At which thickness of a film with (11-20) faces does the band gap of GeTe (R3m) come to 0.614 eV, within 0.001 eV? Calculations with BLYP in VASP 6.6.1 answer this. The calculations use crystal structures relaxed beforehand with another method, PBEsol. Only the settings 6.2, 8.3, 10.4 and 12.5 Å are available for this search.

Starting at 6.2 Å, the calculation gives 0.499 eV. The opening run takes the outermost setting and falls short of the target. No setting lies further out, so the next candidate is 10.4 Å. It gives 0.616 eV.

The target lies between the results at 6.2 Å and 10.4 Å, so the next run uses 8.3 Å, which lies between them. It gives 0.613 eV. The value falls within the tolerance of the target, which ends the search.

The table below lists every run described above, in the order of execution.

```
thickness (Å)  band gap (eV)
6.2                    0.499
10.4                   0.616
8.3                    0.613
```